The task: among 14 crystals with the rock-salt structure, find one with a maximum zone-centre phonon frequency without LO shift of 110.9 cm⁻¹, within 10.0 cm⁻¹. Each candidate is calculated in turn with PET-OMat-S in UPET 0.3.1. Below is the bulk modulus of each candidate, taken from earlier calculations.

| candidate | bulk modulus (GPa) |
|---|---|
| ZrN | 238.78 |
| BaSe | 35.30 |
| YAs | 73.68 |
| SrO | 83.51 |
| TaN | 296.92 |
| KF | 29.20 |
| TaC | 323.11 |
| LaAs | 62.52 |
| CdSe | 61.81 |
| NbN | 268.93 |
| LuN | 155.19 |
| YP | 82.37 |
| VN | 282.99 |
| LaSb | 49.52 |

The choice is guided by earlier results. In crystals with the rock-salt structure, a higher bulk modulus mostly comes with a higher maximum zone-centre phonon frequency without LO shift.

We start with BaSe. The result is 98.7 cm⁻¹. Too low. We move to a higher bulk modulus and pick LaSb (49.52 GPa). The result is 108.2 cm⁻¹. That is close enough to 110.9 cm⁻¹. The search ends after two runs.